Calculations with PBEsol, run in VASP 6.6.1, are used here to find the strain along [111] under uniaxial stress that brings the electronic permittivity of BaTe (rock salt) to 6.367 within 0.006. The search is confined to -4.5, -3, -1.5 and 0 %, as these are the only settings at which runs can be made.

Starting at 0 %, the calculation gives 6.350.

A shortfall at the very edge of the range tells us where not to look. The search therefore continues on the one remaining side with -3 %, which returns 6.415.

The runs at -3 % and 0 % enclose the target, so the search moves to -1.5 %, between them, where the value is 6.379.

The search ends without a match. The settings -1.5 % and 0 % are neighbours, and the target of 6.367 lies between their results, yet neither comes within the tolerance. The closer of the two is -1.5 %, with 6.379, and a straight line between the two results reaches the target at about -0.9 %.

Laid out in order, the runs described above look like this.

```
strain (%)  electronic relative permittivity
0                                      6.350
-3                                     6.415
-1.5                                   6.379
```